**Finding the share of In replaced by Al that gives In3SbAs2 (I-4m2) a target density**

The target is a density of 5.383 g/cm³ for In3SbAs2 (I-4m2), with a tolerance of 0.080 g/cm³. We vary the share of In replaced by Al and compute each setting with PBEsol in VASP. The setup permits runs at 0, 16.7, 66.7, 83.3 and 100 %. No intermediate or further settings enter the calculation.

We begin with a run at 100 %. It gives 3.912 g/cm³. The value from the first run is too low. That run used an extreme setting, so the search moves to the one side left open and tries 83.3 %. The result is 4.256 g/cm³. From a linear estimate through the last two points, the target lies at about 29 %. At the nearest setting, 16.7 %, we find 5.412 g/cm³. The value falls within the tolerance. We stop the search.